Finding a crystal with a chosen minimum direct gap among crystals that contain selenium

Among 9 crystals that contain selenium, one with a minimum direct gap of 1.1 eV (tolerance 0.1 eV) is sought. Each candidate is calculated separately, HSE06@PBE in GPAW. Structures were relaxed beforehand with PBEsol.

Candidates with their known mean atomic mass:

| candidate | mean atomic mass (u) |
|---|---|
| Al4TeSeS2 (Pm) | 47 |
| PdSeO4 (C2/c) | 42 |
| SrWSe4 (I4_1/a) | 98 |
| Mg3Cd5SeS7 (P3m1) | 59 |
| ZnCdTeSe (P3m1) | 96 |
| Cd4HgSe5 (I-4) | 105 |
| Bi2Se3 (Pnma) | 131 |
| BaSeS3 (P2_1/m) | 62 |
| Cd3SeS2 (I-4m2) | 80 |

The choice of candidates follows a trend seen earlier for crystals that contain selenium. Those with a higher mean atomic mass mostly have a smaller minimum direct gap.

Run 1, SrWSe4: 1.5 eV. The result is too high. Moving to a higher mean atomic mass, Cd4HgSe5 at 105 u gives 1.1 eV. The result is close enough to 1.1 eV, and the search ends with this crystal.